The objective is to find, among 15 films with (111) faces, a crystal whose work function is 4.79 eV within 0.06 eV. Each candidate is calculated separately with PBE in VASP. For each candidate, the mean nearest-neighbour distance is already known from previous calculations and is listed below.

| candidate | crystal structure | film | mean nearest-neighbour distance (Å) |
|---|---|---|---|
| CoCu(111) | – | 8 Å, Co at the surface | 2.522 |
| FeNi3(111) | – | 10 Å, Ni at the surface | 2.467 |
| MnNi6Pt(111) | – | 8 Å, Mn at the surface | 2.522 |
| NiAs2(111) | fluorite | 10.2 Å | 2.511 |
| Lu2Ga3Tl3(111) | – | 10 Å, Tl at the surface | 2.949 |
| CoPd(111) | – | 8 Å, Pd at the surface | 2.458 |
| PdSe2(111) | Pa-3 | 10.9 Å | 2.530 |
| NiCu2(111) | – | 13 Å, Cu at the surface | 2.350 |
| K(111) | – | 12 Å, K at the surface | 4.443 |
| CoPd3(111) | Cu3Au type | 6.7 Å | 2.662 |
| GaInAu(111) | – | 7 Å, In at the surface | 2.719 |
| GaNi3(111) | Cu3Au type | 6.2 Å | 2.490 |
| Ni2Pd(111) | – | 12 Å, Pd at the surface | 2.477 |
| CoSi2(111) | fluorite | 15.5 Å | 2.308 |
| La2CeSn9(111) | – | 8 Å, La at the surface | 3.307 |

For films with (111) faces, earlier results indicate that the work function is mostly smaller where the mean nearest-neighbour distance is larger. This trend is used to select the next candidate.

For NiCu2(111), the first candidate, the calculated work function is 5.00 eV.

The result lies above the target, so GaNi3(111) is taken next because of its larger mean nearest-neighbour distance of 2.490 Å. It gives 4.79 eV.

The crystal sought has thus been found after two runs.